Screening crystals of three elements for a wanted value of density of states near the Fermi level

Problem: which of 8 crystals of three elements has a density of states near the Fermi level of 0.458 states/eV per atom, within 0.030 states/eV per atom? I calculate the density of states near the Fermi level with rVV10 in VASP 6.6.1, one candidate at a time.

Known in advance is the mean atomic mass of each candidate, as follows.

\begin{tabular}{lr}
\hline
candidate & mean atomic mass (u) \\
\hline
Si2GeC2 (R3m) & 30.6 \\
Ta2Al3Co (R-3m) & 83.6 \\
TiTeS (P-6m2) & 69.2 \\
VMoBr6 (P-31m) & 78.3 \\
Si4GeC3 (P3m1) & 27.6 \\
NbSbSe4 (P-6m2) & 88.4 \\
NbPtSe4 (P2/m) & 100.6 \\
AlBSb2 (C2/m) & 70.3 \\
\hline
\end{tabular}

Earlier results for crystals of three elements show that those with a higher mean atomic mass mostly have a higher density of states near the Fermi level. I use this to choose the next candidate.

1. My first choice is Ta2Al3Co, which gives 0.824 states/eV per atom.
2. The value is too high, so the next candidate is TiTeS, with a lower mean atomic mass of 69.2 u. It yields 0.761 states/eV per atom.
3. Too high. I move to a lower mean atomic mass and choose Si2GeC2 (30.6 u), which gives 0.187 states/eV per atom.

Result of the search: none. With the rule I applied and the values obtained in three runs, the wanted mean atomic mass should be between 30.6 u and 69.2 u. I checked the untried candidates, and none of them has a mean atomic mass in that range. The nearest of the computed results belongs to Si2GeC2, at 0.187 states/eV per atom.